### The ionisation energy of films that contain oxygen and the search for a wanted value

Among 8 films that contain oxygen, we look for one whose ionisation energy comes to 7.011 eV within 0.040 eV, calculating the ionisation energy with TM in VASP for one candidate after another. It should be said that the structures were not relaxed in these calculations but had been relaxed beforehand with HSE06.

Earlier calculations provide the band gap for every candidate, as collected below.

```
candidate        crystal structure    film  band gap (eV)
NbGaO4(001)                   P2/c   4.9 Å           2.85
ScZrTaO6(100)               P4_2nm   7.2 Å           3.47
SrTa2O6(10-11)               P-31m  10.4 Å           4.34
ZnSiO3(11-20)                  R-3   9.5 Å           3.04
CaSnO3(10-11)                  R-3  18.2 Å           1.82
Ga2O3(010)                    Pbcn   7.5 Å           1.15
HfO2(110)                   P2_1/c   7.2 Å           3.24
GaBiTeO6(11-20)               P312   7.8 Å           2.31
```

For films that contain oxygen, earlier results suggest a simple guide: a larger band gap usually comes with a higher ionisation energy. The choice of candidates follows this rule.

1. We begin with ScZrTaO6(100), for which the calculation gives 7.531 eV.
2. Since the result exceeds the target, we turn to a smaller band gap and take NbGaO4(001), with 2.85 eV, which gives 7.031 eV.

This meets the target 7.011 eV within the tolerance, and the search among the crystals concludes after two runs.